Change in volume per atom of Sb (R-3m) tuned by pressure

Task: find the pressure at which the change in volume per atom of Sb (R-3m) reached -4.80 %, within 0.50 %. Calculations were run with PBE in VASP 6.6.1. Only the settings 2, 4, 6 and 8 GPa were available for runs.

The series began at 4 GPa, with a result of -8.92 %. Too low. With only one point the direction was not known, so a second run followed at 2 GPa, giving -5.13 %. This result was close enough to the target of -4.80 %, within the tolerance, and the search was finished.